## Searching crystals of three elements for a given density

The search covers 15 crystals of three elements. Target: a density of 11.449 g/cm³, within 0.300 g/cm³. Each candidate is calculated in turn, with SevenNet-l3i5 in SevenNet 0.13.0.

Below, each candidate appears with its known mean atomic mass.

| candidate | structure | mean atomic mass (u) |
|---|---|---|
| Nb2CN | P4/mmm | 53 |
| Ga5As2P3 | R3m | 59 |
| Zr6CN5 | C2/m | 52 |
| LuTaO4 | Pmn2_1 | 70 |
| ZnHgF3 | R-3c | 65 |
| Zn5CoO6 | P3m1 | 40 |
| NiSnO3 | R3c | 45 |
| KNbO3 | R3m | 36 |
| LaZn2B | P6_222 | 70 |
| WMo2N3 | P-6m2 | 70 |
| TaNbC | P3m1 | 95 |
| BiVO4 | I4_1/a | 54 |
| SiGeO4 | F-43m | 27 |
| CsCdH3 | cubic perovskite | 50 |
| Fe3Se2S | P-6m2 | 60 |

Earlier results for crystals of three elements show a trend. Those with a higher mean atomic mass mostly have a higher density. This guides the choice. The opening candidate, SiGeO4, yields 2.381 g/cm³. The result is too low. Next is LuTaO4, with a higher mean atomic mass (70 u). It gives 5.452 g/cm³. This undershoots. The search turns to TaNbC, whose mean atomic mass is higher at 95 u. The result is 11.151 g/cm³. This is the crystal sought. The search ends after three runs.